### Finding the biaxial strain in the (110) plane that gives MgGa2GeN4 (I-4) its target band gap

At which biaxial strain in the (110) plane does the band gap of MgGa2GeN4 (I-4) hit 1.78 eV, within 0.05 eV? We find out by running PBEsol calculations in the unnamed plane-wave code. Keep in mind that the calculations can only be done at -1.5, 0, +1.5 and +3 %.

The first run, at +1.5 %, gives 1.68 eV. Too low so far. One run is not enough to know which way to go, so a second one at −1.5 % follows, giving 1.98 eV. A straight line through the last two runs reaches the target at about +0.5 %. The nearest available setting is 0 %, which gives 1.94 eV. No setting hits the target. The target of 1.78 eV falls between the results for 0 % and +1.5 %, but neither lands within the tolerance. The closest is +1.5 %, at 1.68 eV. A straight line between the two puts the target at roughly +0.9 %.